Using PBEsol in GPAW, we look for the strain along [0001] under uniaxial stress that brings the density of AlGa2InSe6 (R3) to 5.771 g/cm³, within 0.004 g/cm³. The runs can only be made at the following settings: -3, -2, -1 and 0 %.

We start at -1 %. This gives 5.713 g/cm³. We know that stretching a crystal usually lowers its density. With the current value too low, this points to -3 % as the next setting, which gives 5.770 g/cm³. That is close enough to 5.771 g/cm³, and no further runs are needed.